### Which pressure gives TaPtS4 (P2/m) the wanted lattice parameter b

I want the pressure at which TaPtS4 (P2/m) has a lattice parameter b of 3.475 Å, to within 0.001 Å. To find it, I run PBE+D3(BJ) calculations in GPAW. I can only carry out calculations at 0, 0.5, 1 and 2 GPa and at no other setting.

My first calculation is at 0 GPa, and the result is 3.498 Å. The result is too high. I know that pressure usually shortens the lattice parameters, so the next setting is 0.5 GPa. It gives 3.492 Å. From the last two points, a straight line gives roughly 1.92 GPa. The closest setting I can use is 2 GPa, and it gives 3.474 Å. The run at 2 GPa gives 3.474 Å, which lies within the tolerance. So the answer is 2 GPa, found in three runs.